In this section I look among 15 crystals of space group R-3m that contain cobalt for one whose density of states near the Fermi level is 0.874 states/eV per atom, to within 0.050 states/eV per atom. Each candidate was calculated in turn with PBE, using GPAW 26.7.0.

I begin with the mean nearest-neighbour distance of the candidates, known from earlier calculations and given in the table below.

```
candidate   mean nearest-neighbour distance (Å)
CoCu                                       2.50
FeCo                                       2.52
AlCo                                       2.50
Ti2Co3Ag                                   2.54
MnCoS2                                     2.42
CoIr                                       2.61
CoPdO2                                     1.94
CoAg                                       2.71
Co3AgW2                                    2.54
CoRh                                       2.62
Al2FeCoAs2                                 2.42
Nb2Co3Ag                                   2.58
Al4CoCu                                    2.44
CoNiSi4                                    2.32
Ta2Co3Ag                                   2.58
```

To choose among the candidates, I rely on a trend seen in earlier results for crystals of space group R-3m that contain cobalt: where the mean nearest-neighbour distance is larger, the density of states near the Fermi level is mostly higher as well. A first calculation, for Al4CoCu, gives 0.488 states/eV per atom. Too low. The next choice is therefore Ta2Co3Ag, with a larger mean nearest-neighbour distance of 2.58 Å. Its result is 1.279 states/eV per atom. Too high. The next choice is therefore AlCo, with a smaller mean nearest-neighbour distance of 2.50 Å. Its result is 0.890 states/eV per atom. This is the crystal I was looking for, so the search ends here, after three runs.